### Screening crystals of three elements for a chosen effective electron mass

We seek a crystal among 8 crystals of three elements with an effective electron mass of 0.352 mₑ, within 0.030 mₑ. The effective electron mass is computed for one candidate at a time. The calculations use rVV10 in Quantum ESPRESSO 7.5. Before these calculations, the structures had been relaxed with PBEsol.

The minimum direct gap of every candidate is known from earlier calculations. It is shown below.

| candidate | structure | minimum direct gap (eV) |
|---|---|---|
| GaIn2P3 | I-4m2 | 0.7 |
| Be4Te3Se | P-4m2 | 1.8 |
| KBrO3 | R3m | 3.6 |
| Cd2As2O7 | C2/m | 2.0 |
| HfTiO4 | R-3m | 1.9 |
| LaYO3 | P-3m1 | 3.9 |
| KLaS2 | R-3m | 2.8 |
| Mg2As2O7 | C2/m | 3.2 |

Among crystals of three elements, a larger minimum direct gap mostly goes with a larger effective electron mass. Earlier results show this. We use it to pick the next candidate.

First candidate: HfTiO4, with an effective electron mass of 1.023 mₑ. Too high. The next candidate needs a smaller minimum direct gap. We take GaIn2P3, at 0.7 eV. The result is 0.065 mₑ. The value is too low. We choose Be4Te3Se, whose minimum direct gap is larger, at 1.8 eV. It returns 0.354 mₑ. The result meets 0.352 mₑ. So this crystal is the answer.